### Search over number of layers for a chosen electron affinity of MoTe2 (P6_3/mmc)

The aim is to find the number of layers that brings the electron affinity of MoTe2 (P6_3/mmc) to 4.087 eV, with a tolerance of 0.007 eV. Runs were done with rVV10 in the unnamed plane-wave code. It should be kept in mind that calculations are possible at 1, 2, 3 and 4 layers and at no other settings.

At 1 layer, a value of 3.982 eV is obtained. 3 layers was taken next, giving 4.089 eV. This follows because the first run, made at an extreme setting, was too low, so only settings on one side were left. With this, the tolerance is satisfied and the search was stopped.